Among 15 crystals that contain chlorine, the one with a bulk modulus of 35 GPa, within 1 GPa, is sought. Candidates are calculated one after another with PBE+D3(BJ), using the unnamed code.

Earlier calculations give the following values of formation energy for the candidates.

| candidate | structure | formation energy (eV/atom) |
|---|---|---|
| Zn2NCl | R3m | -0.31 |
| ZnCd3Br2Cl6 | P3m1 | -1.15 |
| Cd2BrCl3 | P3m1 | -1.17 |
| Zr2TiSnN4Cl4 | Fmm2 | -1.36 |
| TiAsCl | P3m1 | -0.92 |
| CaCdCl4 | P2/m | -1.87 |
| La2I3Cl3 | Amm2 | -2.20 |
| Mg2ZnCdCl8 | P-1 | -1.60 |
| Zn3CdBr2Cl6 | P3m1 | -1.14 |
| MgCdCl4 | C2/m | -1.60 |
| CaMg3Cl8 | C2/m | -2.13 |
| ZrHfCl8 | P2 | -1.94 |
| ZnCdCl4 | C2/m | -1.19 |
| TiCl4 | P2/c | -1.68 |
| Ti2Cd2P3Cl3 | C2/m | -0.65 |

In selecting candidates, use was made of the observation that crystals that contain chlorine with a higher formation energy mostly have a higher bulk modulus, according to earlier results.

The first calculation, for CaCdCl4, yields a bulk modulus of 18 GPa.

This result is too low, so a crystal with a higher formation energy is taken next: Zn3CdBr2Cl6, with -1.14 eV/atom. It gives 23 GPa.

Since the result is too low, Ti2Cd2P3Cl3 is chosen next for its higher formation energy of -0.65 eV/atom. Its calculated value is 38 GPa.

By a straight line through the last two points, the target corresponds to a formation energy of about -0.75 eV/atom. TiAsCl, with -0.92 eV/atom, is the closest of the remaining crystals and gives 35 GPa.

This crystal is therefore the one sought.